## Determination of the strain along [100] under uniaxial stress at which NaTi2AsC (P4mm) attains a specified volume per atom

Calculations with MACE-MPA-0, carried out in MACE 0.3.16, were used to determine the strain along [100] under uniaxial stress at which the volume per atom of NaTi2AsC (P4mm) equals 19.730 Å³ within 0.009 Å³. Results exist for the settings -3.6, -2.4, -1.2 and 0 % only. Intermediate settings were not computed.

At 0 %, the initial calculation yields 19.901 Å³. As stretching a crystal usually gives it more volume, and the value obtained so far was too high, the search continued with -2.4 %. The result was 19.781 Å³. From the last two points, a linear estimate puts the target at roughly -3.4 %. The nearest setting is -3.6 %, where the result is 19.728 Å³. The search therefore ends, having required three runs in total.